**Which of the crystals of space group C2 has the wanted minimum direct gap?**

Using PW91 in GPAW 26.7.0, I calculate the minimum direct gap of one candidate at a time until one of 10 crystals of space group C2 reaches 0.74 eV, within 0.10 eV. The geometries were fixed in advance by a relaxation with PBE, and these calculations used them as they were.

As a guide, here is the known mean atomic mass of each candidate.

| candidate | mean atomic mass (u) |
|---|---|
| PdPtF8 | 45.35 |
| Si2SnS6 | 40.80 |
| Al3BiAs2O12 | 35.10 |
| K6TaNbSe16 | 73.83 |
| ScInSi2O7 | 29.81 |
| Li2HfMoO6 | 38.43 |
| TiSiO4 | 23.32 |
| Al3As2PO12 | 25.21 |
| Au2BiAsO8 | 67.15 |
| SnSiO4 | 35.13 |

Among crystals of space group C2, a higher mean atomic mass mostly goes with a smaller minimum direct gap, as earlier results show. This tells me which candidate to try.

I begin the search with Li2HfMoO6 and obtain a minimum direct gap of 2.65 eV. To bring the value down, I go to a crystal with a higher mean atomic mass: Au2BiAsO8 (67.15 u). It gives 1.11 eV. That is too high, so I turn to a crystal with a higher mean atomic mass: K6TaNbSe16, whose mean atomic mass is 73.83 u. It gives 0.73 eV. This is the crystal I was looking for, so the search ends here.